For AlCu6Ge (Pmm2), the biaxial strain in the (100) plane was sought at which the density equalled 8.051 g/cm³ to within 0.010 g/cm³. The density was calculated with SevenNet-l3i5 using SevenNet. The calculations were restricted to -2, -1, 0, +1 and +2 %, and no other settings were available.

At 0 %, the initial calculation yielded 7.933 g/cm³.
The current value was too low, and because stretching a crystal usually lowers its density, the search turned to the side this implied. At −1 % the result was 7.995 g/cm³.
Drawing a straight line through the two most recent results gave an estimate of about −1.9 %. At −2 %, the nearest setting available, the value was 8.055 g/cm³.
The value was within the tolerance, so the search concluded after three runs.